For Mg2Pb (antifluorite), the strain along [001] under uniaxial stress is changed until the volume per atom is 27.844 Å³, within 0.040 Å³. All runs are done with PET-OMat-S in UPET 0.3.1. Only the values -3, -1.5, 0, +1.5 and +3 % can be sampled in the calculations.

A first run at 0 % yields 27.513 Å³.

The last value was too low. It is known that stretching a crystal usually gives it more volume. This points to +1.5 % as the next setting. The run gave 27.689 Å³.

From a straight line through the last two points, the target lies at about +2.8 %. The run at +3 % gives 27.838 Å³.

This is within the tolerance of the target. The search ends here.

Below is the full list of runs, in the order in which they were made.

```
strain (%),volume per atom (Å³)
0,27.513
1.5,27.689
3,27.838
```